The target was a maximum zone-centre phonon frequency without LO shift of 608.11 cm⁻¹, within 20.00 cm⁻¹. The candidates were 12 crystals of three elements. I calculated one at a time, with vdW-DF-cx in SIESTA 5.4.2. Here is the mean nearest-neighbour distance of each candidate from earlier calculations.

```
candidate         structure  mean nearest-neighbour distance (Å)
Li2CuP              Heusler                               2.5294
MgSnN2                I-42d                               2.1069
HfNiGe         half-Heusler                               2.5207
Mg2AsBr                 R3m                               2.5942
SrHfO3     cubic perovskite                               2.2296
GeSnS2               Cmc2_1                               2.5296
Li2SnPb              P4/mmm                               3.0305
ZnCdSe2                 R3m                               2.5016
MgCuSb             P6_3/mmc                               2.7273
ZrGeO4                P-4m2                               1.9749
CrSBr                  Pmmn                               2.4155
KPbCl3     cubic perovskite                               3.0183
```

Earlier results for crystals of three elements show that those with a larger mean nearest-neighbour distance mostly have a lower maximum zone-centre phonon frequency without LO shift. I used that to pick the next candidate.

The first candidate was HfNiGe. Its maximum zone-centre phonon frequency without LO shift came out at 240.31 cm⁻¹. That is too low, so I picked a crystal with a smaller mean nearest-neighbour distance: ZrGeO4, at 1.9749 Å. It gave 702.31 cm⁻¹. Drawing a straight line through the last two points gives a mean nearest-neighbour distance of roughly 2.0862 Å. MgSnN2, at 2.1069 Å, is the nearest one left. It gave 617.38 cm⁻¹. That matches 608.11 cm⁻¹ within the tolerance. This is the one. It took three runs.